Question: at which pressure does the volume per atom of V2CO (R-3m) reach 8.959 Å³, within 0.009 Å³? Calculations with PBEsol in VASP 6.6.1 are used to find out. The available settings are 0, 1.5, 3 and 6 GPa, and no others can be run.

At 6 GPa the result is 8.819 Å³. So far the value is too low. Known from physics: pressure lowers the volume per atom. Next run uses 3 GPa and gives 8.911 Å³. Straight-line estimate: 1.4 GPa. The run at 1.5 GPa, nearest to it, yields 8.958 Å³. This meets the target of 8.959 Å³. Search ends.